Determination of the pressure that yields a target volume per atom in Cu2AgAuSn2 (I4mm)

At which pressure does the volume per atom of Cu2AgAuSn2 (I4mm) attain 17.53 Å³, within a tolerance of 0.04 Å³? This question is addressed by PBEsol calculations in VASP. Calculations could be carried out only at 0, 1.5, 3 and 4.5 GPa.

We begin at 3 GPa, which gives 17.28 Å³. The value obtained so far is too low. Since pressure lowers the volume per atom, the next run used 1.5 GPa, which gave 17.53 Å³. The value thus meets the target of 17.53 Å³ within the stated tolerance, and the search ends here after two runs.